### Finding the pressure at which CaO (rock salt) reaches a wanted volume per atom

At which pressure does the volume per atom of CaO (rock salt) reach 13.538 Å³, within 0.060 Å³? We answer this with PBEsol calculations in the unnamed plane-wave code. Runs can be performed at 0, 4, 8 and 12 GPa, but not at any intermediate setting.

We start at 12 GPa, which gives 12.425 Å³. Because pressure lowers the volume per atom, a value that is too low points toward 4 GPa. That run gives 13.112 Å³. By a linear estimate the target lies near −1.0 GPa. The nearest setting we can use is 0 GPa, which gives 13.542 Å³. This lies within the tolerance, which completes the search.